LuS (rock salt): setting the volume per atom by means of the biaxial strain in the (001) plane

A search was made for the biaxial strain in the (001) plane at which the volume per atom of LuS (rock salt) equals 19.17 Å³ to within 0.04 Å³, using PBEsol as implemented in the unnamed plane-wave code. Calculations are available only at -0.75, 0, +0.75 and +1.5 %, so the search is confined to these settings.

The search begins at -0.75 %, where the value is 18.43 Å³. It is known that stretching a crystal usually gives it more volume. As the result so far was too low, the search continued with 0 %, yielding 18.68 Å³. A linear estimate based on the two most recent runs places the target near +1.47 %, so the next calculation is made at +1.5 %, the closest available setting. It yields 19.19 Å³. That result falls within the tolerance, which brought the search to an end.